## Setting biaxial strain in the (0001) plane to reach a given density in W2Sn2Te3S5 (P3m1)

The biaxial strain in the (0001) plane giving W2Sn2Te3S5 (P3m1) a density of 6.90 g/cm³ (within 0.01 g/cm³) is sought. Each run uses r2SCAN+D3(BJ) in GPAW 26.7.0. Runs are available only at -1, -0.5, 0, +0.5 and +1 %.

Initial setting 0 %, result 7.01 g/cm³.

Value so far is too high. Since stretching a crystal usually lowers its density, the next setting is +0.5 %, which gives 6.95 g/cm³.

A line through the last two results gives about +0.92 %. Nearest setting is +1 %, result 6.90 g/cm³.

That meets the tolerance. No further runs needed.